The lattice parameter a of PtRu9 (P-6m2) as a function of pressure

At which pressure does the lattice parameter a of PtRu9 (P-6m2) reach 2.7149 Å, within 0.0010 Å? This is answered by calculations with r2SCAN in VASP. The admissible settings are 0, 2.5, 5 and 10 GPa, and no values between them are computed.

At 2.5 GPa, the starting point, the result is 2.7080 Å. The value so far is too low. Since pressure usually shortens the lattice parameters, the next setting is 0 GPa, which gives 2.7149 Å. This meets the target of 2.7149 Å within the tolerance. The search is complete.